### A crystal with the wanted net spin moment per atom among crystals of space group Imm2

Here is how I searched 9 crystals of space group Imm2 for a net spin moment per atom of 0.199 μB, within 0.030 μB. The runs used LDA in SIESTA, one candidate at a time. Earlier calculations give the mean nearest-neighbour distance for each candidate:

| candidate | mean nearest-neighbour distance (Å) |
|---|---|
| FeNiPd | 2.497 |
| Hf2TiVO8 | 1.933 |
| Zn2CoO3 | 1.926 |
| MnZnCdSe3 | 2.493 |
| HfIn2Cu2SnO8 | 2.039 |
| NbFeIr2O8 | 1.891 |
| MnZn2O3 | 1.951 |
| MnZnCdTe3 | 2.674 |
| MnZnCdS3 | 2.366 |

Among crystals of space group Imm2, a larger mean nearest-neighbour distance mostly goes with a larger net spin moment per atom. That guides the choice here. I started with MnZn2O3, which gave 0.000 μB. That is too low, so I picked a crystal with a larger mean nearest-neighbour distance: HfIn2Cu2SnO8, at 2.039 Å. It gave 0.014 μB. The result was below the target. So I went to a larger mean nearest-neighbour distance and chose MnZnCdSe3 (2.493 Å). That gave 0.833 μB. That is too high, so I picked a crystal with a smaller mean nearest-neighbour distance: MnZnCdS3, at 2.366 Å. It gave 0.833 μB. The search came up empty after four runs. For a target of 0.199 μB, the results and the search rule say the mean nearest-neighbour distance should lie between 2.039 Å and 2.366 Å. No untried candidate does. HfIn2Cu2SnO8 was the closest, at 0.014 μB.